### Search among platinum-doped crystals for a crystal with a given gap between filled and empty levels

The aim is to find, among 11 platinum-doped crystals, a crystal whose gap between filled and empty levels is within 0.090 eV of 2.189 eV. Each candidate is calculated in turn with r2SCAN+rVV10 in the unnamed code. The distance to the site's neighbours of each candidate, known from earlier calculations, is listed below.

```
candidate  crystal structure                      defect  mean distance to neighbours (Å)
GeSb2Te4                 R3m  Pt-doped, cell of 28 atoms                           2.7565
CdSiP2                 I-42d  Pt-doped, cell of 40 atoms                           2.3554
SiO2                P4_2/mnm  Pt-doped, cell of 48 atoms                           1.9404
LiNbO3                   R3c  Pt-doped, cell of 70 atoms                           2.3285
HfSe2              CdI2 type  Pt-doped, cell of 27 atoms                           2.5613
GaSb             zinc blende  Pt-doped, cell of 32 atoms                           2.5588
GeO2                P4_2/mnm  Pt-doped, cell of 24 atoms                           1.9737
InSe                     R3m  Pt-doped, cell of 28 atoms                           2.4858
Sb2S3                   Pnma  Pt-doped, cell of 40 atoms                           2.3041
SrTiO3                I4/mcm  Pt-doped, cell of 40 atoms                           1.9861
SnS2                  P6_3mc  Pt-doped, cell of 24 atoms                           2.4054
```

Previous results for platinum-doped crystals link a larger distance to the site's neighbours mostly to a smaller gap between filled and empty levels, and the choice is based on this. The search begins with Pt-doped HfSe2, with a gap between filled and empty levels of 0.832 eV. The value falls short of the target, so Pt-doped LiNbO3, with a smaller distance to the site's neighbours of 2.3285 Å, comes next and gives 0.000 eV. Pt-doped LiNbO3 moved away from the target despite the rule of thumb, showing that the distance to the site's neighbours does not decide alone. The search continues. A smaller distance to the site's neighbours should raise the result, so Pt-doped SiO2 (1.9404 Å) is calculated next, giving 3.518 eV. Too high. The next candidate has a larger distance to the site's neighbours: Pt-doped Sb2S3, at 2.3041 Å, gives 0.000 eV. Linearly, the last two results point to a distance to the site's neighbours of about 2.0778 Å. Among the remaining candidates, Pt-doped SrTiO3 (1.9861 Å) is closest. It gives 2.147 eV. It is thus the crystal sought, identified after five runs.